Searching films that contain chlorine for a wanted ionisation energy

Our aim was to find a candidate among 13 films that contain chlorine with an ionisation energy within 0.200 eV of 6.750 eV. The calculations were done one crystal at a time in VASP with r2SCAN. The geometries were relaxed first, using PBEsol, and then kept fixed for these calculations. The table below lists the band gap of each candidate, taken from earlier calculations.

| candidate | crystal structure | film | band gap (eV) |
|---|---|---|---|
| Li4NCl(11-20) | R-3m | 7.2 Å | 1.804 |
| Li3Al3Cl2F10(110) | – | 9 Å, Cl at the surface | 6.064 |
| GdCl3(0001) | P6_3/m | 4.0 Å | 4.116 |
| Sr3Cl2F4(111) | – | 10 Å, Cl at the surface | 5.966 |
| Cs2AgAuCl4(001) | – | 11 Å, Au at the surface | 1.983 |
| Na5Br2Cl3(100) | C2/m | 9.1 Å | 5.195 |
| BaHCl(100) | – | 9 Å, Ba at the surface | 4.086 |
| BaSrCl4(101) | P4/mmm | 4.1 Å | 5.751 |
| CaClF(111) | – | 8 Å, F at the surface | 5.460 |
| NaAgCl2(110) | P4/mmm | 11.0 Å | 2.045 |
| CsRbCl2(10-10) | P-3m1 | 16.0 Å | 5.256 |
| KClO3(010) | – | 11 Å, O at the surface | 5.662 |
| Cs2TiPCl(11-20) | P-6m2 | 6.4 Å | 0.498 |

For films that contain chlorine, a larger band gap usually goes along with a higher ionisation energy, based on earlier results. This helped us choose the next candidate.

1. First we calculated KClO3(010): 7.077 eV.
2. This is too high, so next we tried a crystal with a smaller band gap: CsRbCl2(10-10), whose band gap is 5.256 eV. It gives 6.568 eV.

This matches 6.750 eV within the tolerance, so the search is over.